### Screening crystals of space group Imm2 for Debye temperature

Calculations with r2SCAN in the unnamed plane-wave code, done one candidate at a time, are used to find which of 13 crystals of space group Imm2 has a Debye temperature of 146.19 K within 20.00 K.

Below, the volume per atom of each candidate is given as found in earlier calculations.

| candidate | volume per atom (Å³) |
|---|---|
| ZnHg2S3 | 23.634 |
| Al3As2P | 22.070 |
| Zn3SeS2 | 20.571 |
| AlGaBSb3 | 25.263 |
| CuSi2P3 | 17.852 |
| GaIn2Sb3 | 32.980 |
| Cs3Rb2Ca2As3 | 38.164 |
| NaLi2Lu3Rh3Sb3 | 17.922 |
| AlIn2Sb3 | 33.126 |
| Hg3SeS2 | 27.164 |
| ScGa2N3 | 12.355 |
| TaVN2 | 9.726 |
| TiSnP2N6 | 13.305 |

Within crystals of space group Imm2, earlier results link a larger volume per atom to a lower Debye temperature in most cases, which guides the choice of candidates.

The first candidate is TiSnP2N6, with a Debye temperature of 480.97 K.

Too high a value calls for a larger volume per atom. The candidate Hg3SeS2, with 27.164 Å³, is calculated next and gives 152.19 K.

This is the crystal the search was looking for, found after two runs.